### Screening crystals of space group Amm2 that contain sulfur for a wanted formation energy

Which of these 12 crystals of space group Amm2 that contain sulfur has a formation energy of -0.87 eV/atom, to within 0.05 eV/atom? We work through them one at a time with PBEsol in VASP. From earlier calculations we already know the volume per atom of every candidate. Here they are:

| candidate | volume per atom (Å³) |
|---|---|
| LiNbS3 | 22.7 |
| NaNbS3 | 22.1 |
| Mg2CdHgSeS3 | 24.6 |
| Be3CdSeS3 | 17.4 |
| ZnCd2HgS4 | 23.5 |
| SrCdS2O8 | 13.3 |
| MgCd3Se2S2 | 25.9 |
| ZnCd3Se3S | 25.8 |
| Zn4SeS3 | 20.0 |
| Cd4SeS3 | 25.6 |
| KNbS3 | 23.0 |
| Sc3BiS2O4 | 14.7 |

Among crystals of space group Amm2 that contain sulfur, a larger volume per atom mostly goes with a higher formation energy, according to earlier results. This tells us where to look first.

The first candidate is ZnCd3Se3S. Its formation energy comes out as -0.57 eV/atom.

Above target, so we go to ZnCd2HgS4, whose volume per atom is smaller at 23.5 Å³. Result: -0.53 eV/atom.

The result for ZnCd2HgS4 moved away from the target, against the rule of thumb, so the volume per atom is not all that counts. We carry on with the search. To bring the value down we choose a smaller volume per atom: NaNbS3 has 22.1 Å³ and gives -0.87 eV/atom.

That meets the target of -0.87 eV/atom within the tolerance, and the search stops here.